## Which biaxial strain in the (110) plane gives AlFe (CsCl type) the wanted volume per atom

Aim: find the biaxial strain in the (110) plane at which AlFe (CsCl type) has a volume per atom of 11.345 Å³, within 0.030 Å³. Calculations with PBEsol in VASP 6.6.1. Only the following settings are open for runs: -2, -1, 0, +1 and +2 %.

Starting at 0 %, the result is 11.526 Å³.

Value too high at this point. Because stretching a crystal usually gives it more volume, the correction points toward -1 %. Run at -1 %: 11.359 Å³. Search complete after two runs: -1 %, with 11.359 Å³.